### Matching a target mean nearest-neighbour distance in Ga3AsN2 (R3) by varying the pressure

For Ga3AsN2 (R3), the aim is a mean nearest-neighbour distance of 2.042 Å within 0.001 Å. The pressure is varied, and each setting is calculated with SevenNet-l3i5 in SevenNet 0.13.0. The calculations are restricted to the following settings: 0, 1.5, 3 and 4.5 GPa.

The initial setting is 0 GPa, and it gives 2.061 Å.

With the value too high, the choice of the next setting follows from the fact that pressure usually brings the atoms closer together. Accordingly, 3 GPa is tried next, and it yields 2.042 Å. This lies within the tolerance, which completes the search.